The question addressed here is which share of Ga replaced by Al brings the density of Ga2PN (P4/mmm) to 3.570 g/cm³, to within 0.100 g/cm³, and it is answered by a series of PBEsol calculations with the unnamed code. The setup permits computations at 0, 25, 50, 75 and 100 %, and no further settings are included in the series.

Starting at 100 %, we obtain 3.307 g/cm³. The extreme setting used in the first run produced a value that was too low, which leaves only one side of the range open. The run with 50 % follows and gives 4.563 g/cm³. The target lies between the results at 50 % and 100 %, so the next run is made at 75 %, between these two settings. It gives 3.946 g/cm³. No setting reaches the target of 3.570 g/cm³ within the tolerance. The results for the neighbouring settings 75 % and 100 % lie on either side of it, and 100 %, with 3.307 g/cm³, is the closer one. A straight line through both results crosses the target at approximately 90 %.